## Li3V3SeS5 (Cm): setting the in-plane stress by biaxial strain in the (001) plane

The goal is the biaxial strain in the (001) plane at which Li3V3SeS5 (Cm) has an in-plane stress of −1.3 GPa, to within 0.2 GPa. Runs use PBEsol in GPAW. Runs are only possible at the settings -1.5, -0.75, +0.75 and +1.5 %.

The search begins at −1.5 %, with a result of −2.5 GPa. So far the result is too low. It is known that more stretching needs more tensile stress, so +0.75 % is the next setting to try. It gives 1.1 GPa. A straight line through the two latest runs hits the target near −0.75 %, so the next run is at −0.75 %. It gives −1.2 GPa. That is close enough to the target of −1.3 GPa, and no further runs are needed.